For ScBN2 (C2/m), the mean nearest-neighbour distance depends on the biaxial strain in the (001) plane. Runs with SevenNet-l3i5 in SevenNet find the biaxial strain in the (001) plane that gives 1.632 Å, within 0.003 Å. The available settings are -2.4, -1.2, 0, +1.2 and +2.4 %. No other setting can be run.

At +2.4 %, the first run gives 1.685 Å. Result so far: too high. From physics, stretching a crystal usually moves its atoms apart. The search therefore continues with +1.2 %, which gives 1.668 Å.

A straight line through the last two runs reaches the target at about -1.3 %. The nearest available setting is -1.2 %. It gives 1.643 Å. A linear estimate from the last two runs gives about -2.3 %. The run is made at -2.4 %, the nearest setting. Result: 1.634 Å. This is close enough. The search stops.